This section asks one question. What thickness of a film with (11-20) faces gives ZnCdO2 (R3m) a mean nearest-neighbour distance of 2.0101 Å, within 0.0020 Å? Runs with PET-OMat-S in UPET 0.3.1 settle it. The calculations can be done at 5, 6.7, 8.4 and 10.1 Å only.

A first run at 8.4 Å gives 2.0044 Å.

This value is too low. With only one run, the direction is open. A second run at 6.7 Å gives 1.9884 Å.

The direction was wrong. A run at 10.1 Å, on the other side, gives 2.0094 Å.

This meets the target of 2.0101 Å within the tolerance. The search ends after three runs.

All runs described above are listed here in order.

| thickness (Å) | mean nearest-neighbour distance (Å) |
|---|---|
| 8.4 | 2.0044 |
| 6.7 | 1.9884 |
| 10.1 | 2.0094 |